The question here is which pressure brings the density of Mn3Sn (P6_3/mmc) to 8.908 g/cm³, with a tolerance of 0.020 g/cm³. The runs were done with MACE-MPA-0 in MACE 0.3.16. Keep in mind that runs can be done only at 0, 2, 4 and 6 GPa.

The first run, at 0 GPa, gives 8.459 g/cm³. The current result is too low. We know that pressure raises the density, so we move to 2 GPa, and the value there is 8.641 g/cm³. A straight line through the last two runs reaches the target at about 4.9 GPa. The nearest available setting is 4 GPa, which gives 8.785 g/cm³. A straight line through the two latest results hits the target at about 5.7 GPa. The closest setting is 6 GPa, with a result of 8.915 g/cm³. This result is close enough to 8.908 g/cm³, so we stop here.